**Finding a crystal with the right minimum direct gap among crystals that contain gallium**

Among 11 crystals that contain gallium, which one has a minimum direct gap of 0.8 eV, within 0.1 eV? We calculate the minimum direct gap one candidate at a time with PW91 in GPAW 26.7.0. Each candidate's formation energy is already known from earlier calculations, and the table below lists them:

```
candidate	structure	formation energy (eV/atom)
AlGaSe3	Cm	-0.64
AlGaInAs3	Imm2	-0.36
AlGaCu2O4	P-3m1	-1.71
AlGaS3	Cm	-0.83
AlGaO3	Cm	-2.42
Al2GaP3	Imm2	-0.60
GaBP2	P-4m2	-0.20
Al2GaSb2As	I-4m2	-0.28
Al2Ga4As5P	Cm	-0.42
ScGaN2	P3m1	-1.01
Ga2CdO4	spinel	-1.67
```

Among earlier results for crystals that contain gallium, those with a higher formation energy mostly have a smaller minimum direct gap, so that is what guides the choice here.

We start with Al2GaP3, and its minimum direct gap comes out as 2.0 eV.

The result is too high, so a crystal with a higher formation energy comes next: Al2GaSb2As, with a formation energy of −0.28 eV/atom. It gives 0.4 eV.

A straight line through the last two results puts the target at a formation energy of about −0.36 eV/atom. Among the candidates left, AlGaInAs3 comes nearest with −0.36 eV/atom, and it gives 0.3 eV.

For AlGaInAs3 the rule of thumb fails, and the result drifts away from the target. So the formation energy isn't everything, and we carry on. Since that is too low, Al2Ga4As5P, with a lower formation energy of −0.42 eV/atom, is next. Result: 0.7 eV.

So this is the crystal we were looking for.